I look for a shear modulus of 41 GPa, within 6 GPa, among 10 crystals that contain titanium. The calculations are done with PET-OMat-S in UPET 0.3.1, one crystal at a time. From earlier calculations I already know the formation energy of each candidate:

| candidate | structure | formation energy (eV/atom) |
|---|---|---|
| TiMn6Al3As3 | P-6m2 | -0.31 |
| Ti3Mo4 | C2/m | -0.10 |
| Ti2Nb2CN3 | I4/mmm | -1.21 |
| TiRuSi4 | R-3m | -0.31 |
| Ti4CrWN6 | C2/m | -1.25 |
| Ti3Co3Si2Ge | P-62m | -0.71 |
| TiVC2 | P4/mmm | -0.68 |
| Ti5Co11 | P4mm | -0.23 |
| TiNb2MoN4 | P3m1 | -1.02 |
| TiWAs2 | Imm2 | -0.42 |

Earlier results for crystals that contain titanium show that those with a higher formation energy mostly have a lower shear modulus. I use this to guide my choice.

For Ti5Co11, the first candidate, I find 67 GPa.

Too high, then. I move to Ti3Mo4, whose formation energy is higher at -0.10 eV/atom, and get 41 GPa.

This is close enough to the target of 41 GPa, so I stop here with this crystal after two runs.